For RuTe2 (Pnnm), we searched for the strain along [100] under uniaxial stress that brings the volume per atom to 23.53 Å³, allowing a deviation of 0.02 Å³, using PET-MAD-S 1.6 as implemented in UPET 0.3.1. Runs are available at 0, +1.2, +2.4 and +3.6 % and at no other settings.

The first run, at 0 %, gives 23.08 Å³. The value so far is too low. Since stretching a crystal usually gives it more volume, the next run moved to +1.2 %, which gave 23.23 Å³. Following a straight line through the two most recent runs, we expect the target around +3.6 %. At +3.6 %, the nearest available setting, we obtain 23.53 Å³. This is close enough to 23.53 Å³ to satisfy the tolerance, and the search stops at this point.